## Searching among crystals that contain selenium for a crystal with a chosen mean nearest-neighbour distance

The aim is to find which of 12 crystals that contain selenium has a mean nearest-neighbour distance of 2.40 Å, within 0.02 Å, calculating one candidate at a time with PBE in VASP. The mean atomic mass is already known for each candidate and is listed below.

\begin{tabular}{lr}
\hline
candidate & mean atomic mass (u) \\
\hline
InSe (Pnnm) & 96.9 \\
SnPb4Se5 (R-3m) & 134.2 \\
GaSbSe3 (Cc) & 85.7 \\
Zn5PbTe5Se (P3m1) & 104.3 \\
NaSbSe2 (P2/c) & 75.7 \\
Mg6Te5Se (P31m) & 71.9 \\
CsMo2Se6 (Fd-3m) & 88.7 \\
Cd8TeSe3S4 (Pm) & 87.0 \\
Sn2PbTe2Se (P-3m1) & 129.8 \\
Cd4TeSe2S (Pm) & 95.9 \\
Mn2SeS (C222) & 55.2 \\
Rb2HfCdSe4 (P-6m2) & 97.2 \\
\hline
\end{tabular}

Earlier results for crystals that contain selenium show that those with a higher mean atomic mass mostly have a larger mean nearest-neighbour distance. This guides the choice among the candidates.

The search begins with CsMo2Se6, which gives 2.68 Å. Since the result is above the target, Mn2SeS is chosen next for its lower mean atomic mass of 55.2 u. Its result is 2.41 Å. This crystal is the one that was looked for, and the search ends here.